### Finding the strain along [111] under uniaxial stress that gives Si (diamond) a target mean nearest-neighbour distance

Which strain along [111] under uniaxial stress brings the mean nearest-neighbour distance of Si (diamond) to 2.3677 Å, within 0.0009 Å? The answer is sought with WC in SIESTA. Calculations are available only at the following settings: -1, 0, +1 and +2 %.

We start at 0 % and obtain 2.3660 Å. So far the result is too low. It is known that stretching a crystal usually moves its atoms apart. The search therefore continues with +2 % and obtains 2.3704 Å. Drawing a straight line through the last two results puts the target near +0.8 %. At the nearest setting, +1 %, the result is 2.3682 Å. This lies within the tolerance of the target, so the search ends after three runs.